For HgTe (zinc blende), the task is to tune the share of Hg replaced by Mg until the volume per atom is 34.66 Å³, within 0.09 Å³. Each setting is calculated with r2SCAN in the unnamed plane-wave code. The available settings are 0, 25, 50, 75 and 100 %, and any answer must come from this list.

A first run at 100 % yields 33.78 Å³.

The first run already used the setting at the end of the range, and its value came out too low. Only settings on one side remain, so the next run used 50 %, which gave 34.62 Å³.

That result falls inside the tolerance, and the search ends after two runs.